The search covers 14 crystals that contain arsenic, with the aim of finding an effective electron mass of 0.12 mₑ (tolerance 0.03 mₑ). Candidates were calculated one after another with PBEsol in GPAW. The minimum direct gap of each candidate, taken from earlier calculations, is listed below.

```
candidate           minimum direct gap (eV)
GeAsO3 (Fm-3m)                          0.8
AlIn2As3 (Cm)                           0.3
Al2InAs2P (Cm)                          1.3
Al2Ga2SbAs3 (Fmm2)                      0.7
Ga3AlAs4 (Pmm2)                         0.7
SrCdAsF (P4/nmm)                        0.9
CaMg2As2 (P-3m1)                        1.6
RbYMg4As4 (P2/m)                        0.9
LaAs3O8 (Cm)                            2.5
BaLiAs (P-6m2)                          0.5
Al2AsPO8 (I-4)                          4.7
MgZnAsI (P3m1)                          0.4
Al3In2SbAs4 (R3m)                       0.3
Al4Sb2AsP (I-42m)                       0.6
```

Earlier results for crystals that contain arsenic show that those with a larger minimum direct gap mostly have a larger effective electron mass. This trend guided the choice of candidates. The search starts with RbYMg4As4, which gives 0.35 mₑ. The result is too high. The next candidate, AlIn2As3, has a smaller minimum direct gap (0.3 eV) and gives 0.03 mₑ. A straight line through the last two points reaches the target at a minimum direct gap of about 0.5 eV. Among the candidates not yet calculated, BaLiAs (0.5 eV) is closest and yields 0.12 mₑ. The result matches the target of 0.12 mₑ within the tolerance, so this is the crystal sought.